# Selection of a crystal with a given band gap from crystals of space group P-42m

The question is which of 14 crystals of space group P-42m has a band gap of 1.35 eV, within 0.10 eV. The band gap is calculated for one candidate at a time with PBE in SIESTA 5.4.2. Already available for all candidates is the mean atomic mass, as listed below.

| candidate | mean atomic mass (u) |
|---|---|
| Zn3Cd3P4 | 65.73 |
| Ga4SbAs2P | 72.68 |
| YAl2GaN4 | 33.58 |
| YAl2InN4 | 39.21 |
| ScAl2GaN4 | 28.08 |
| ScGaIn2N4 | 50.04 |
| Li3PSe2S2 | 34.23 |
| NaSrLaTi4PbO12 | 42.01 |
| MgZn2GeO4 | 36.46 |
| MgZn2SnO4 | 42.22 |
| Zr3HfO8 | 48.35 |
| Zr2HfTiO8 | 44.73 |
| Cd3Cu3P4 | 65.18 |
| BaNaGaIn2P4 | 64.84 |

Previous calculations on crystals of space group P-42m mostly show a smaller band gap for those with a higher mean atomic mass. The search was guided accordingly.

1. First, BaNaGaIn2P4 is tried, giving 0.00 eV.
2. The value lies below the target, and a candidate with a lower mean atomic mass is taken: ScGaIn2N4 (50.04 u), which gives 1.28 eV.

This crystal matches the target of 1.35 eV within the tolerance and is taken as the result of the search.